We searched 9 crystals of three elements for a crystal whose bulk modulus equals 110.1 GPa to within 9.0 GPa, calculating one candidate at a time with PET-OMAD-S in UPET.

The table below gives the mean nearest-neighbour distance for each candidate, as obtained in previous calculations.

```
candidate  structure  mean nearest-neighbour distance (Å)
ZrTi2Os3       P-3m1                                 2.66
WSiC2             Cm                                 1.92
Pt4As7N           R3                                 2.33
PdPtS2          Pmm2                                 2.31
Na4H3F         Pm-3m                                 2.37
In3SbAs2       I-4m2                                 2.68
Ta5NbN3           Cm                                 2.14
AuIrGe2       Pmn2_1                                 2.48
TaNbN2           P-6                                 2.08
```

The choice was guided by earlier results for crystals of three elements, in which a larger mean nearest-neighbour distance mostly went with a lower bulk modulus. The search began with WSiC2, which gave 226.2 GPa. The next candidate, PdPtS2, was chosen for its larger mean nearest-neighbour distance of 2.31 Å, because the previous value was too high. It gave 115.8 GPa. This value agreed with the target of 110.1 GPa within the tolerance, and the crystal was taken as the one sought.